For 12 crystals of three elements, the aim was to find one with a volume per atom of 24.45 Å³, within 0.70 Å³. The volume per atom was obtained one candidate at a time, with r2SCAN+rVV10 in VASP.

Known values of the mean atomic mass for all candidates are listed below.

| candidate | mean atomic mass (u) |
|---|---|
| NbWSe4 (Cm) | 98.8 |
| TiV2S6 (P-31m) | 38.0 |
| Hf3Se5S (P3m1) | 106.9 |
| NaNbO3 (R3m) | 32.8 |
| HfTaTe4 (P2/m) | 145.0 |
| Cd3Te2Se (Imm2) | 111.9 |
| SiSn3C2 (P3m1) | 68.0 |
| GeSn3O6 (R3) | 52.5 |
| MgH2O2 (P-3m1) | 11.7 |
| BeBrCl (Ima2) | 41.5 |
| CsGeCl3 (R3m) | 62.4 |
| KCdCl3 (cubic perovskite) | 51.6 |

In the search, use was made of earlier results for crystals of three elements, which show that a larger volume per atom is mostly found together with a higher mean atomic mass.

1. The first calculation was done for Cd3Te2Se and gave a volume per atom of 32.53 Å³.
2. To bring the result down, SiSn3C2 was taken next, as its mean atomic mass of 68.0 u is lower. It gave 18.80 Å³.
3. A linear estimate from the last two results places the target at a mean atomic mass of about 86.1 u. The nearest remaining candidate is NbWSe4, at 98.8 u, which gave 21.32 Å³.
4. Too low a result was obtained, and the next candidate, Hf3Se5S, was picked for its higher mean atomic mass of 106.9 u. Its result is 24.70 Å³.

The target of 24.45 Å³ is met within the tolerance, so this crystal is the one that was sought.